**The formation energy of crystals that contain titanium and the search for a target value**

Among 12 crystals that contain titanium, one with a formation energy of −2.87 eV/atom (tolerance 0.10 eV/atom) is sought. Each candidate is calculated in turn with r2SCAN in the unnamed code.

Candidates with their known mean atomic mass:

```
candidate   structure  mean atomic mass (u)
SrTiSnPbO6       Pmm2                  55.7
BaSrHfTiO6       Pmm2                  54.7
SrCaTiSnO6       Pmm2                  39.0
TiNi4GeO8       F-43m                  34.5
TiAlCu2       Heusler                  50.5
TiNb5Ru7W        Amm2                 100.3
TiVGe           P-62m                  57.1
ZrHfTi2N4      P4/mmm                  52.7
Ti3AlRu8          R3m                  81.6
TiNbC2       I4_1/amd                  41.2
HfTiWC3          P3m1                  74.4
LiTiSnBiO6         R3                  47.8
```

In earlier results for crystals that contain titanium, mean atomic masses and formation energies mostly rise together, a higher mean atomic mass going with a higher formation energy. This guides the choice. HfTiWC3 comes first and yields −0.72 eV/atom. Above the target, so a lower mean atomic mass is needed: SrCaTiSnO6, at 39.0 u, gives −2.91 eV/atom. This crystal is therefore the answer, found after two runs.